Calculations with EAM in LAMMPS were used to find the biaxial strain in the (100) plane at which the volume per atom of NiCu (P4/mmm) came to 11.79 Å³, to within 0.04 Å³. Runs were available for 0, +1.5, +3 and +4.5 %, and only for these.

The search began at 0 %, which gave 11.55 Å³. The value so far was too low. Because stretching a crystal usually gives it more volume, the next run used +3 %, which gave 12.03 Å³. The straight line through the last two points crossed the target at about +1.5 %. At +1.5 %, the nearest setting, the result was 11.78 Å³. Since this met the target within the tolerance, the search was complete after three runs.